Finding the pressure at which Nb3Sn (Pm-3n) reaches a target mean nearest-neighbour distance

Here the pressure is varied until the mean nearest-neighbour distance of Nb3Sn (Pm-3n) comes to 2.6921 Å, allowing 0.0030 Å either way. Each run is an r2SCAN calculation in the unnamed code. Of all the settings one might want, only 0, 3, 6 and 9 GPa can actually be computed.

A first run at 0 GPa comes out at 2.7307 Å. Here it helps to recall that pressure usually brings the atoms closer together. The value is currently too high, so the next run uses 6 GPa and gives 2.7005 Å.

Drawing a straight line through the last two points puts the target near 7.7 GPa. I used 9 GPa, the closest available setting, and got 2.6868 Å. The search ends without a match. Settings 6 GPa and 9 GPa are neighbours, and their results bracket 2.6921 Å, yet both fall outside the tolerance. Of the two, 9 GPa comes closest at 2.6868 Å. Interpolating linearly between them puts the target at roughly 7.8 GPa.